At which thickness of a film with (110) faces does the electron affinity of Cs2PtBr6 (Fm-3m) come to 4.375 eV, within 0.030 eV? Runs with PBEsol in the unnamed plane-wave code were made to find out. Runs were possible only at the following settings: 3.8, 7.5, 11.3 and 15 Å.

The search began at 11.3 Å, which gave 4.967 eV.
Too high so far. One run alone could not show the direction, and a second was made at 7.5 Å, with 4.735 eV.
This moved toward the target without reaching it, so the search went further, to 3.8 Å, which gave 4.372 eV.
With this the target was reached within the tolerance. The search took three runs in total.